The biaxial strain in the (110) plane at which ZrTiPb2O6 (P4mm) attains a chosen mean nearest-neighbour distance

For ZrTiPb2O6 (P4mm), we searched for the biaxial strain in the (110) plane that brings the mean nearest-neighbour distance to 2.033 Å, allowing a deviation of 0.001 Å, using PBEsol as implemented in Quantum ESPRESSO. Runs are available at -3.6, -2.4, -1.2 and 0 % and at no other settings.

Beginning at 0 %, we find 2.035 Å. The value so far is too high. Since stretching a crystal usually moves its atoms apart, the next run moved to -2.4 %, which gave 2.030 Å.

Following a straight line through the two most recent runs, we expect the target around -1.0 %. At -1.2 %, the nearest available setting, we obtain 2.033 Å. This is within the tolerance of the target value, so the search ends here after three runs.